At which pressure does the lattice parameter c of SiGe3 (P-4m2) reach 5.5400 Å, within 0.0080 Å? We answer this with calculations using PBEsol in GPAW. The available settings are 0, 2, 4, 6 and 8 GPa. Values between them cannot be run.

Starting at 2 GPa, the calculation gives 5.5622 Å. The next run uses 6 GPa and gives 5.4817 Å. This choice follows from two facts: the value so far is too high, and pressure usually shortens the lattice parameters. A straight line through the last two runs reaches the target at about 3.1 GPa. The nearest available setting is 4 GPa, and it gives 5.5201 Å. Here the search stops without success. The closest result is 5.5201 Å, from 4 GPa. It is one of two neighbouring settings, 2 GPa and 4 GPa, whose results lie on either side of the target of 5.5400 Å. Neither is within the tolerance. A straight line between these two results meets the target at about 3.1 GPa.